**Finding the pressure at which HfTiS2O2 (Cmmm) has a desired lattice parameter b**

This study addressed the pressure required for a lattice parameter b of 8.519 Å in HfTiS2O2 (Cmmm), within 0.010 Å. The lattice parameter b was calculated with PBEsol using ABINIT 10.8.3. Only the settings 0, 4, 8, 12 and 16 GPa were available for the calculations.

The search began at 16 GPa, which gave 8.406 Å. Because pressure usually shortens the lattice parameters and the last result was too low, the search proceeded to 12 GPa. This run gave 8.458 Å. A straight line through the last two runs reached the target at about 7.3 GPa. The nearest available setting, 8 GPa, gave 8.515 Å. With this value within the tolerance, the search ended.